The question here is which of 11 films with (11-20) faces reaches a surface energy of 2.04 J/m², give or take 0.10 J/m². We calculated the surface energy one candidate at a time, using PET-MAD-S 1.6 in UPET 0.3.1. From earlier calculations we already know the mean nearest-neighbour distance for every candidate. These values are shown here:

```
candidate          crystal structure   film  mean nearest-neighbour distance (Å)
RhF3(11-20)                     R-3c  7.3 Å                               1.9405
Cd2TeSe(11-20)                  P3m1  8.9 Å                               2.6582
TiNbInC(11-20)                 P-6m2  4.7 Å                               2.2786
ZrTi3N4(11-20)                  R-3m  4.6 Å                               2.0823
NbAlN2(11-20)                   R-3m  5.8 Å                               1.9680
Si2Ge2SnC(11-20)                P3m1  5.6 Å                               2.1649
Zn2Cd2HgS5(11-20)                R3m  6.0 Å                               2.3814
CdPbSeS(11-20)                   R3m  4.0 Å                               2.6021
Li2SnN2(11-20)                 P-3m1  9.8 Å                               2.0563
Ti3WC4(11-20)                   R-3m  7.6 Å                               2.0779
CaCuP(11-20)                P6_3/mmc  6.1 Å                               2.4468
```

For films with (11-20) faces, a larger mean nearest-neighbour distance usually goes along with a lower surface energy, based on earlier results. This helped us choose the next candidate. First we calculated NbAlN2(11-20): 2.75 J/m². The value is above the target, so we picked Si2Ge2SnC(11-20), which has a larger mean nearest-neighbour distance (2.1649 Å). Its result is 1.22 J/m². Following a straight line through the last two points, the target should be at a mean nearest-neighbour distance of roughly 2.0594 Å. Li2SnN2(11-20) (2.0563 Å) is the closest remaining candidate, and it gives 1.55 J/m². In the end the search came up empty. To hit 2.04 J/m², we would need a crystal whose mean nearest-neighbour distance is between 1.9680 Å and 2.0563 Å, going by the trend in our results and the rule we followed. There is no untried candidate in that range, so we stopped after three runs. The closest value we saw was 1.55 J/m², for Li2SnN2(11-20).